# Finding the biaxial strain in the (0001) plane that gives Zr2AlN (P6_3/mmc) a chosen volume per atom

Calculations with PET-MAD-S 1.6 in UPET 0.3.1 are used to find out at which biaxial strain in the (0001) plane the volume per atom of Zr2AlN (P6_3/mmc) equals 16.681 Å³, within 0.040 Å³. Only the following settings are available for runs: -2, -1, 0, +1 and +2 %.

We begin at 0 % and obtain 16.424 Å³.

Here stretching a crystal usually gives it more volume. With the value so far too low, that places the next run at +1 %, and the result there is 16.663 Å³.

The result at +1 %, 16.663 Å³, is close enough to 16.681 Å³, and we stop after two runs.